## A set electron affinity sought among films that contain oxygen

Of 11 films that contain oxygen, one was sought with an electron affinity of 5.51 eV, within 0.10 eV. The electron affinity was calculated candidate by candidate, using PBE in Quantum ESPRESSO.

Values of band gap from earlier calculations, one per candidate:

| candidate | crystal structure | film | band gap (eV) |
|---|---|---|---|
| LiNbO3(10-11) | R-3 | 17.3 Å | 3.72 |
| SnO2(0001) | P3_221 | 6.4 Å | 1.38 |
| LiO(11-20) | P6_3/mmc | 7.9 Å | 1.91 |
| NbVO5(010) | Cm | 3.7 Å | 2.26 |
| CsClO4(001) | F-43m | 8.1 Å | 5.36 |
| Mg2ZnO3(010) | C2/m | 4.5 Å | 0.93 |
| YTaO4(010) | C2/c | 11.1 Å | 3.72 |
| MgTi2O5(001) | Cmcm | 15.2 Å | 2.21 |
| SrCaTi2O6(100) | I-42m | 10.9 Å | 2.62 |
| Zr5S2O8(001) | – | 14 Å, S at the surface | 2.21 |
| AlGaO3(001) | C2/m | 16.8 Å | 1.46 |

For films that contain oxygen, earlier results showed band gap and electron affinity moving in opposite directions: where the band gap was larger, the electron affinity was mostly smaller. The candidates were chosen accordingly.

First candidate: CsClO4(001). Its electron affinity came out as 1.69 eV. Below target, so the search went to AlGaO3(001), whose band gap of 1.46 eV is smaller. Result: 5.52 eV. Its result lay within the tolerance, so this was the crystal looked for. The search ended after two runs.